# Which biaxial strain in the (0001) plane brings the density of GaInSeS (P3m1) to a set value?

We look for the biaxial strain in the (0001) plane that brings the density of GaInSeS (P3m1) to 4.64 g/cm³, with a tolerance of 0.01 g/cm³. Each run uses PET-OMat-S+D3(BJ) in UPET 0.3.1. Only the settings 0, +1.5, +3 and +4.5 % are available for runs.

The first run, at +1.5 %, gives 4.74 g/cm³. The current value is too high. From physics we know that stretching a crystal usually lowers its density, so +4.5 % is the sensible next choice. It yields 4.56 g/cm³.

From a linear estimate, the target lies at about +3.2 %. You run the nearest setting, +3 %, which gives 4.64 g/cm³. This lies within the tolerance, so the search stops.